Search over strain along [111] under uniaxial stress for the wanted mean nearest-neighbour distance of AlP (zinc blende)

This part of the work searches over strain along [111] under uniaxial stress for AlP (zinc blende) until its mean nearest-neighbour distance matches 2.3719 Å to within 0.0008 Å, using PBEsol calculations in Quantum ESPRESSO. We can carry out the calculations at -1, 0, +1 and +2 %, and at no other settings.

We started at 0 % and got 2.3681 Å. Our current value is too low, and stretching a crystal usually moves its atoms apart. That tells us which side to search, so the next setting was +1 %, giving 2.3702 Å. Drawing a straight line through the last two results puts the target near +1.8 %. We ran the closest available setting, +2 %, and got 2.3723 Å. With that inside the tolerance, we can stop. The search used three runs altogether.

Below is the complete list of runs, kept in the order they were made.

```
strain (%)	mean nearest-neighbour distance (Å)
0	2.3681
1	2.3702
2	2.3723
```